We search 9 crystals of space group Fm-3m for a density of states near the Fermi level of 0.174 states/eV per atom, within 0.020 states/eV per atom, using PBE calculations in SIESTA, one candidate after another. Structures were not relaxed with the method used here but earlier, with PBEsol. For every candidate, the mean atomic mass is already available:

```
candidate,mean atomic mass (u)
K2MnAuF6,44.41
K2MnAgF6,35.50
K2MnCuF6,31.07
BaSrMo2O6,51.28
CuPt7,178.64
BaSrCr2O6,42.49
Sr2CrWO6,50.71
Sr2CoWO6,51.40
MnFeNi6,57.87
```

To pick the next candidate, we use a trend seen in earlier results for crystals of space group Fm-3m: a higher mean atomic mass mostly comes with a higher density of states near the Fermi level.

Starting with MnFeNi6, the result is 0.715 states/eV per atom.

Since the result is too high, we pick a crystal with a lower mean atomic mass, namely K2MnCuF6 (31.07 u), and get 0.171 states/eV per atom.

That is within the tolerance, so this crystal is the answer, found after two runs.